Using PBE+D3(BJ) in ABINIT, I search for the pressure at which the mean nearest-neighbour distance of TeI2 (rutile) equals 2.987 Å, within 0.001 Å. I can only run the calculation at the following settings: 0, 0.5, 1 and 2 GPa.

The first run, at 0 GPa, gives 3.002 Å. My result is too high at this point. Since pressure usually brings the atoms closer together, the next setting should be 1 GPa. It gives 2.994 Å. Fitting a straight line through the two latest runs, I estimate 1.88 GPa. At 2 GPa, the closest setting available, the value is 2.987 Å. That meets the tolerance, and the search is complete.